Using GPAW and PBEsol, we sought the biaxial strain in the (001) plane at which the volume per atom of Si (diamond) comes to 20.38 Å³, with a tolerance of 0.02 Å³. The possible settings are -1, -0.5, 0, +0.5 and +1 %, and no others.

First result: 20.13 Å³, at 0 %. The current value is too low. Stretching a crystal usually gives it more volume, so +0.5 % is the next choice, and it gives 20.25 Å³. A linear estimate from the last two runs puts the target at about +1.04 %, so we run the closest setting, +1 %, and get 20.37 Å³. This lies close enough to the target of 20.38 Å³, and the search is complete after three runs.

Every run, listed in the order it was made:

```
strain (%)	volume per atom (Å³)
0	20.13
0.5	20.25
1	20.37
```